At which biaxial strain in the (001) plane does the minimum direct gap of HfGeO4 (Cmmm) come to 2.164 eV, within 0.007 eV? The search answers this with r2SCAN calculations in VASP 6.6.1. Calculations are available only at 0, +1, +2 and +3 %.

Run 1 is at 0 % and gives 2.259 eV. The first run used an extreme setting. Its value was too high. Only settings on one side remain. The next run uses +2 %. It gives 2.180 eV. The value moved toward the target but did not reach it. A run further on, at +3 %, gives 2.147 eV. The target is 2.164 eV. It lies between the results of +2 % and +3 %, which are next to each other. Neither is close enough. The best available setting is +2 %, giving 2.180 eV. Interpolating between the two gives about +2.5 %.